**Screening crystals that contain molybdenum by density**

Target: a density of 3.31 g/cm³, within 0.20 g/cm³. The candidates are 12 crystals that contain molybdenum. Their density is calculated one by one with PBE in VASP. The table below gives the known mean atomic mass of each candidate.

| candidate | mean atomic mass (u) |
|---|---|
| Li2Mo3Sb (P-6m2) | 70.58 |
| Mo3N (Cu3Au type) | 75.46 |
| Zr2Mo (antifluorite) | 92.80 |
| TaAu2Mo2 (P6/mmm) | 153.36 |
| MoPbS4 (P4/mmm) | 71.90 |
| Zr3MoGe (P6/mmm) | 88.45 |
| MoS2 (C2/m) | 53.36 |
| MoSi4 (Amm2) | 41.66 |
| CsZn4Mo (P4/mmm) | 81.73 |
| Mo2Sn (I4/mmm) | 103.54 |
| HoMoN2 (P-6m2) | 72.22 |
| Mo5Te (F-43m) | 101.23 |

Among crystals that contain molybdenum, a higher mean atomic mass mostly goes with a higher density. Earlier results show this. The choice of candidate follows from it.

The search starts with Zr3MoGe. The result is 5.31 g/cm³.

The result is above the target. So a crystal with a lower mean atomic mass comes next: Li2Mo3Sb, at 70.58 u. It yields 3.19 g/cm³.

That is the crystal looked for. No further candidates are needed.